Exercise: find the biaxial strain in the (001) plane for which the minimum direct gap of CaZnO2 (P-4m2) equals 1.98 eV to within 0.01 eV. We use PBE, as implemented in CP2K. The geometries used here come from an earlier relaxation with PBEsol. Runs are possible only at the settings -1.5, -0.75, 0, +0.75 and +1.5 %.

A first calculation at -0.75 % yields 2.02 eV.

The value exceeds the target. We do not yet know the direction of change, so a second run is made at 0 %. The result is 1.98 eV. The tolerance is met. The search took two runs.